An electron affinity of 4.572 eV, to within 0.050 eV, is sought among 8 films that contain sulfur. Each candidate in turn is calculated with LDA in CP2K. Before these calculations, the crystal structures were relaxed with HSE06.

For each candidate, the band gap is already known from previous calculations and is tabulated below.

\begin{tabular}{lrrr}
\hline
candidate & crystal structure & film & band gap (eV) \\
\hline
Cd3Hg2SeS4(100) & I-4m2 & 6.3 Å & 0.98 \\
Zn3HgS4(11-20) & P3m1 & 5.8 Å & 2.01 \\
YS2(010) & C2/m & 4.3 Å & 1.83 \\
Ag2SnSeS2(100) & Cmc2\_1 & 18.3 Å & 0.51 \\
Zn2Cd3Te3S2(11-20) & R3m & 8.5 Å & 1.46 \\
Bi2SO2(100) & Pnnm & 7.6 Å & 1.49 \\
AlAgHg2S4(100) & I-42m & 8.6 Å & 1.31 \\
Mg2CdSeS2(100) & Cmc2\_1 & 12.3 Å & 2.30 \\
\hline
\end{tabular}

For films that contain sulfur, previous results indicate that the band gap and the electron affinity tend to move in opposite directions, a larger band gap mostly accompanying a smaller electron affinity. The next candidate is chosen with this in mind.

1. The first calculation, for Ag2SnSeS2(100), yields 4.941 eV.
2. Too high, so the search moves to a larger band gap. Cd3Hg2SeS4(100), at 0.98 eV, yields 4.588 eV.

The search therefore ends here, after two runs, with this crystal as the answer.